**Tuning the Fermi velocity of CuPt (R-3m) by biaxial strain in the (0001) plane**

For CuPt (R-3m), the biaxial strain in the (0001) plane is sought at which the Fermi velocity comes to 7.179 ×10⁵ m/s, with a tolerance of 0.060 ×10⁵ m/s. Each run uses PBEsol as implemented in VASP. The available runs are restricted to the settings 0, +1, +2 and +3 %.

Starting at +2 %, the calculation returns 6.803 ×10⁵ m/s. As the value is too low and its dependence on the setting is not yet known, the next run is placed at +3 %. It gives 6.330 ×10⁵ m/s. A straight line through the last two runs reaches the target at about +1.2 %. The nearest available setting is +1 %, which gives 7.185 ×10⁵ m/s. This lies within the tolerance, and the search is complete after three runs.